The task is to determine the biaxial strain in the (001) plane at which the density of MgScS2I (I-4m2) reaches 3.179 g/cm³, within 0.005 g/cm³. This is addressed by calculations with PET-MAD-S 1.6 in UPET. Calculations are available only at the following settings: -1.5, -0.75, 0, +0.75 and +1.5 %.

The starting point is +0.75 %. The result there is 3.201 g/cm³. The value so far is too high. Since stretching a crystal usually lowers its density, the next run uses +1.5 %, which gives 3.182 g/cm³. The result agrees with the target of 3.179 g/cm³ within the tolerance, so no further runs are needed.